**Selecting one of the crystals that contain bromine by its density**

The question is which of 11 crystals that contain bromine reaches a density of 6.396 g/cm³ to within 0.090 g/cm³. Candidates are calculated one after another with rVV10 in the unnamed plane-wave code.

The mean atomic mass of each candidate is already known and is listed below.

| candidate | structure | mean atomic mass (u) |
|---|---|---|
| Sn3I5Br | P3m1 | 118.9 |
| CoSBr | Pmmn | 57.0 |
| C4S3Br4 | P-1 | 42.2 |
| RuPBr | P-6m2 | 70.6 |
| BiTeBr | P6_3mc | 138.8 |
| FeBrCl | P3m1 | 57.1 |
| MnBr2 | R-3m | 71.6 |
| CdSnBr4 | P4/nmm | 91.8 |
| AgPbSBr | P4/nmm | 106.8 |
| SnH9C3Br | P2_1/m | 17.4 |
| SiSBr2 | C2/m | 55.0 |

Among crystals that contain bromine, earlier calculations indicate that a higher mean atomic mass usually goes with a higher density, and the search is guided accordingly. First to be calculated is CdSnBr4, with 4.570 g/cm³. This is too low, so a crystal with a higher mean atomic mass is taken next: BiTeBr, with 138.8 u. It gives 6.441 g/cm³. That identifies the crystal in question, and the search stops here.